The aim was to find the pressure that brings the volume per atom of Na2La2Ti3O10 (I4/mmm) to 12.10 Å³, within 0.03 Å³. I calculated it with PBEsol in VASP 6.6.1. I can only run the calculation at the following settings: 0, 2, 4 and 8 GPa.

I started at 0 GPa, which gives 12.28 Å³.

The current value is too high. From physics, pressure lowers the volume per atom. The next setting is therefore 2 GPa, and there the value is 12.10 Å³. That result lies close enough to the target of 12.10 Å³, and the search stops after two runs.